# Search over biaxial strain in the (0001) plane for a target density of ZrTiPb2O6 (R3m)

For ZrTiPb2O6 (R3m), the question was at which biaxial strain in the (0001) plane its density would equal 8.17 g/cm³, within 0.02 g/cm³. It was answered with LDA calculations run in CP2K. Runs were possible only at -1.6, -0.8, 0, +0.8 and +1.6 %.

A first run was made at 0 %, giving 8.32 g/cm³. The last value was too high. The next setting, +1.6 %, was taken from the side indicated by the fact that stretching a crystal usually lowers its density, and the run gave 8.16 g/cm³.

The result matched the target of 8.17 g/cm³ within the tolerance, and no further runs were made. An interpolation between the results placed exactly 8.17 g/cm³ at about +1.500 %.